Candidates with a given minimum direct gap from crystals of four elements

Among 16 crystals of four elements, one with a minimum direct gap within 0.100 eV of 0.613 eV is sought. Calculations with PBEsol in VASP 6.6.1 are run for one candidate at a time.

Listed below is the mean nearest-neighbour distance of the candidates, as found in earlier calculations.

```
candidate,mean nearest-neighbour distance (Å)
BaCaTi2O6 (Fm-3m),2.122
Th2PIO2 (P4mm),2.602
Sr4TiSnO8 (C2/m),2.108
ScAlB2N4 (R3m),1.682
Sc4AlIn3N8 (Pm),2.206
BaSrHf2O6 (Cmmm),2.201
Sb2As2Te3S3 (Cm),2.626
TiSi2GeO8 (Pm),1.823
Na2Zn2SiSe (P4mm),2.671
HfTi2Pb3O9 (P4mm),2.047
Zn3In2Si3N8 (Pm),1.843
ScZn2PN4 (I-4),1.808
KNaNb2O6 (R3),2.050
Mg4ZnSnO6 (P2/m),2.124
ScAl2GaO6 (Imm2),1.880
CdPb3Te2Se2 (R3m),3.026
```

Within crystals of four elements, earlier results point to a smaller minimum direct gap for those with a larger mean nearest-neighbour distance, in most cases. This serves as a guide in the search.

1. The search begins with Sr4TiSnO8, which gives 3.297 eV.
2. Too high. The search turns to CdPb3Te2Se2, whose mean nearest-neighbour distance of 3.026 Å is larger, and finds 0.552 eV.

With this result, the search has found its crystal.